### Looking for a target band gap among crystals that contain indium

Using rSCAN in GPAW, we calculate the band gap of 14 crystals that contain indium one by one until one comes within 0.200 eV of 2.413 eV. Before these calculations, all structures were relaxed with PBE.

Here are the candidates with their known mean atomic mass:

\begin{tabular}{lr}
\hline
candidate & mean atomic mass (u) \\
\hline
AlInAsP (P3m1) & 62 \\
Al2InBN4 (Pm) & 29 \\
AlGa3In2AsP5 (P1) & 58 \\
AlInBiP (P3m1) & 95 \\
Ca3In (Fm-3m) & 59 \\
In3SbAsP (P3m1) & 95 \\
Al4GaInAs4P2 (Pmm2) & 55 \\
GaInSb2 (R3m) & 107 \\
Cs2NaInF6 (Fm-3m) & 52 \\
LiInTl2Cl6 (P-3m1) & 74 \\
InCuAg5Sn (Pmm2) & 105 \\
AlIn3O6 (R3) & 47 \\
ScInCu2O4 (P-3m1) & 44 \\
In2AsP (P-4m2) & 84 \\
\hline
\end{tabular}

In earlier results for crystals that contain indium, the crystals with a smaller band gap were mostly the ones with a higher mean atomic mass, so we use the mean atomic mass to guide the search. Starting with In2AsP, we get 0.285 eV. Since that falls short, we go for a lower mean atomic mass. Al4GaInAs4P2, with a mean atomic mass of 55 u, gives 1.787 eV. Drawing a straight line through the last two points, the target should be near a mean atomic mass of 43 u. We take ScInCu2O4 (44 u), the nearest one left, and get 0.881 eV. For ScInCu2O4, the value went the wrong way despite the rule of thumb. Clearly the mean atomic mass does not tell the whole story, but we keep going. Since that falls short, we go for a lower mean atomic mass. Al2InBN4, with a mean atomic mass of 29 u, gives 2.412 eV. This crystal meets the target of 2.413 eV within the tolerance, and the search ends.